The aim is to find the share of Pt replaced by Pd that gives PtAs2 (Pa-3) a formation energy of −0.55 eV/atom, to within 0.01 eV/atom. Runs with PBEsol in VASP 6.6.1 settle the question. Runs are available only at the following settings: 0, 25, 50, 75 and 100 %.

Starting at 75 %, the calculation gives −0.41 eV/atom. Too high so far. To find out which way to move, a second run is done at 25 %, with a result of −0.50 eV/atom.

The direction was right, but the step was too small. At 0 %, further along, the result is −0.55 eV/atom. This is close enough to −0.55 eV/atom, so no further runs are needed.

The following table gathers every run described so far, listed in the order they were done.

| share replaced (%) | formation energy (eV/atom) |
|---|---|
| 75 | −0.41 |
| 25 | −0.50 |
| 0 | −0.55 |